**Finding the strain along [001] under uniaxial stress that gives ScTaPb2O6 (Amm2) a chosen density**

This search looks for the strain along [001] under uniaxial stress that gives ScTaPb2O6 (Amm2) a density of 8.984 g/cm³, to within 0.005 g/cm³. Each run is an r2SCAN+rVV10 calculation in the unnamed code. Calculations are available only at -1, -0.5, 0, +0.5 and +1 %.

The first run is made at 0 %. The result is 8.969 g/cm³. The last result was too low. In general, stretching a crystal usually lowers its density. This led to -0.5 % as the next setting, with a result of 8.996 g/cm³. No available setting met the tolerance. The target of 8.984 g/cm³ lies between the results for -0.5 % and 0 %, but neither is close enough. The closer result came from -0.5 %, with 8.996 g/cm³. A straight line between the two results reaches 8.984 g/cm³ at about -0.28 %.